The aim here is to find the strain along [001] under uniaxial stress at which the mean nearest-neighbour distance of ZrHfO4 (P-4m2) reaches 2.060 Å within 0.001 Å, using PBE calculations in VASP 6.6.1. Runs are available at 0, +1, +2 and +3 % and at no other settings, which means the setting in question can only be one of these.

The initial run is made at 0 % and gives 2.072 Å. The first run sat at one end of the available settings, and its value came out too high. That left settings on one side only, so the search moved to +2 %, which gave 2.064 Å. A linear estimate from the last two results places the target near +3.0 %. The closest setting available is +3 %, where the value is 2.060 Å. This satisfies the tolerance, and the search is complete.